**The longitudinal speed of sound across crystals that contain titanium and the search for a match**

Using PET-MAD-S 1.6 in UPET 0.3.1, we went through 11 crystals that contain titanium one candidate at a time, looking for one with a longitudinal speed of sound of 5.2 km/s, within 0.1 km/s. We start from the volume per atom values of the candidates, which earlier calculations have already provided.

| candidate | volume per atom (Å³) |
|---|---|
| TiVSi2 (R-3m) | 15.22 |
| TiSiC2 (R3m) | 11.67 |
| TiAl2Ag (P4/mmm) | 16.14 |
| Zr2TiNbN4 (C2/m) | 11.15 |
| Hf3Ti3Si4 (Amm2) | 16.60 |
| Ti3NbSi4 (Pm) | 14.89 |
| Ti2Pt2SiGe (R3m) | 17.16 |
| Hf3Ti2NbN6 (Amm2) | 10.94 |
| ZrTi2VSi8 (Amm2) | 14.41 |
| Ti2N (R-3m) | 12.45 |
| ZrHf2TiSi4 (Pm) | 16.63 |

For crystals that contain titanium, earlier results indicate that the longitudinal speed of sound is mostly lower where the volume per atom is larger. We rely on this when choosing candidates.

The first candidate is Hf3Ti2NbN6, with a longitudinal speed of sound of 6.3 km/s.

Being above the target, this calls for a candidate with a larger volume per atom. Ti2N, at 12.45 Å³, gives 7.2 km/s.

Ti2N does not follow the rule of thumb: its result lies further from the target, so the volume per atom is not the whole story. The search continues. Since the value is too high, the next candidate should have a larger volume per atom. We chose TiAl2Ag, with 16.14 Å³, and found 5.2 km/s.

This is close enough to 5.2 km/s to satisfy the tolerance, and we take this crystal as the result.